This search looks for a crystal among 16 crystals of space group F-43m that contain ruthenium whose net spin moment per atom comes to 0.63 μB, to within 0.04 μB. Each is calculated in turn with PBEsol in VASP.

Mean nearest-neighbour distance of the candidates, from earlier calculations:

\begin{tabular}{lr}
\hline
candidate & mean nearest-neighbour distance (Å) \\
\hline
KLaZrRuO6 & 2.14 \\
HfCoNiRu & 2.61 \\
CaZrRuPbO6 & 2.14 \\
FeCoRuSi & 2.47 \\
SrCaTaRuO6 & 2.13 \\
BaCaAlRuO6 & 2.08 \\
MnCoRuSi & 2.48 \\
MnNiRuGe & 2.54 \\
TiCoNiRu & 2.53 \\
KLaHfRuO6 & 2.13 \\
CoNi2Ru & 2.46 \\
AlCoNiRu & 2.49 \\
KLaNbRuO6 & 2.13 \\
AlCoCuRu & 2.51 \\
AlGaRu4O8 & 1.90 \\
NaLaTaRuO6 & 2.12 \\
\hline
\end{tabular}

Guide for the selection: in earlier results for crystals of space group F-43m that contain ruthenium, mean nearest-neighbour distances and net spin moments per atom mostly rise together.

First candidate: AlCoCuRu. Net spin moment per atom: 0.36 μB. The result is below target, so HfCoNiRu, with a larger mean nearest-neighbour distance of 2.61 Å, is next. It gives 0.64 μB. That matches the target of 0.63 μB, so this crystal is the answer. Search closed after two runs.